The task: find, among 10 crystals that contain indium, a crystal whose shear modulus is 30.5 GPa, within 0.8 GPa. Each candidate gets its own PET-OMAD-S calculation in UPET. Previous calculations supply the mean nearest-neighbour distance for all candidates, which the table shows.

```
candidate   structure  mean nearest-neighbour distance (Å)
In3As2P          P3m1                               2.5898
GaIn4Sb5         Imm2                               2.7524
InNi3N          Pm-3m                               2.0685
Ca2GaIn          Amm2                               3.0126
Al2InAuP4        Pmm2                               2.3843
Al2InSb2As       P3m1                               2.6241
In4SbN3         P-43m                               2.2940
In2AsP           P3m1                               2.5721
InTe             Immm                               2.8877
GaIn3AsN3        Amm2                               2.1247
```

Earlier results for crystals that contain indium show that those with a larger mean nearest-neighbour distance mostly have a lower shear modulus. We use this to guide the choice. For In2AsP, our first candidate, the shear modulus is 27.0 GPa. We need a higher value, so we choose Al2InAuP4, with a smaller mean nearest-neighbour distance of 2.3843 Å. Its result is 15.3 GPa. The result for Al2InAuP4 moves away from the target, against the rule of thumb, so the mean nearest-neighbour distance does not decide everything. We need a higher value, so we choose InNi3N, with a smaller mean nearest-neighbour distance of 2.0685 Å. Its result is 68.7 GPa. Linear estimate: a mean nearest-neighbour distance of about 2.2944 Å. Among the remaining crystals, In4SbN3 (2.2940 Å) comes nearest, and its result is 31.0 GPa. We find our crystal in In4SbN3, with 31.0 GPa, after four runs.